# Selecting one of the crystals of the NiAs type by its Fermi velocity

The task is to find, among 12 crystals of the NiAs type, one with a Fermi velocity of 8.38 ×10⁵ m/s ± 0.20 ×10⁵ m/s. Candidates are calculated one after another with SCAN in VASP.

The table below summarises the volume per atom for each candidate, taken from earlier calculations.

| candidate | volume per atom (Å³) |
|---|---|
| SbS | 22.611 |
| PdSn | 19.906 |
| VS | 13.152 |
| SiGe | 17.735 |
| PtSb | 20.336 |
| NiAs | 13.751 |
| NiS | 13.037 |
| NiSn | 16.787 |
| TaS | 15.092 |
| InBi | 30.573 |
| NbS | 15.724 |
| MoN | 10.031 |

For crystals of the NiAs type, earlier results suggest that the volume per atom and the Fermi velocity mostly rise together. Candidates with a larger volume per atom are therefore expected to have a higher Fermi velocity. The first run is for SbS and gives 9.01 ×10⁵ m/s. The value is too high. We move to a smaller volume per atom and take PdSn (19.906 Å³), which gives 8.48 ×10⁵ m/s. That is within the tolerance, so this is the crystal the search was meant to find.